A search among crystals of space group Pm-3m for a chosen effective electron mass

The task is to identify, from 8 crystals of space group Pm-3m, a crystal whose effective electron mass equals 0.59 mₑ within 0.01 mₑ. I proceed candidate by candidate, calculating the effective electron mass with PBE in CP2K 2026.2. The following table summarises the band gap of each candidate, taken from calculations carried out earlier.

| candidate | band gap (eV) |
|---|---|
| Li4BrCl3 | 5.742 |
| Li8Te3O | 1.351 |
| Ce3ZrO8 | 1.894 |
| Li8Se3O | 2.417 |
| Ba3CaCl8 | 4.689 |
| Cs12BiSb3 | 0.477 |
| Li8S3O | 3.148 |
| Ca4SeS3 | 2.500 |

To choose among the candidates, I rely on a trend seen in earlier results for crystals of space group Pm-3m: where the band gap is larger, the effective electron mass is mostly larger as well.

1. A first calculation, for Li8S3O, gives 0.48 mₑ.
2. The result is below the target. Moving to a larger band gap, I took Ba3CaCl8, at 4.689 eV, which gives 0.58 mₑ.

The search is over: this is the crystal that meets the target of 0.59 mₑ.